For MgZn2O3 (Imm2), the pressure is varied until the mean nearest-neighbour distance is 1.948 Å within 0.004 Å. Each run is a vdW-DF-cx calculation in SIESTA 5.4.2. Runs are possible only at 0, 5, 10 and 15 GPa.

First run at 0 GPa gives 1.984 Å.

Next run: 5 GPa, chosen because the value is too high and pressure usually brings the atoms closer together. It gives 1.960 Å.

The last step went the right way but not far enough, so the next run is at 10 GPa, further on. It gives 1.940 Å.

Neither 5 GPa nor 10 GPa is within the tolerance, although 1.948 Å falls between their results and no available setting lies between them. Best: 10 GPa, 1.940 Å. Interpolating linearly gives about 8.0 GPa.